# Finding the strain along [001] under uniaxial stress that gives CsPbBr3 (cubic perovskite) a set density

For CsPbBr3 (cubic perovskite), the strain along [001] under uniaxial stress that gives a density of 5.000 g/cm³, within 0.010 g/cm³, is sought with PBEsol calculations in SIESTA. The search is limited to runs at -4.5, -3, -1.5 and 0 %.

At 0 %, the result is 4.859 g/cm³.

So far the result is too low, and stretching a crystal usually lowers its density. The search therefore moves to -1.5 %: 4.917 g/cm³.

The last two runs, joined by a straight line, point to about -3.6 %. -3 % is the closest available and gives 4.976 g/cm³.

Going further in the same direction, to -4.5 %, gives 5.037 g/cm³.

Neither -4.5 % nor -3 % gives a result within tolerance of the target, 5.000 g/cm³, although the target lies between their results. The nearer one is -3 % (4.976 g/cm³). By a straight line between the two, the target would be reached at about -3.6 %.

The runs above, in sequence:

```json
[
  {"strain (%)": 0, "density (g/cm³)": 4.859},
  {"strain (%)": -1.5, "density (g/cm³)": 4.917},
  {"strain (%)": -3, "density (g/cm³)": 4.976},
  {"strain (%)": -4.5, "density (g/cm³)": 5.037}
]
```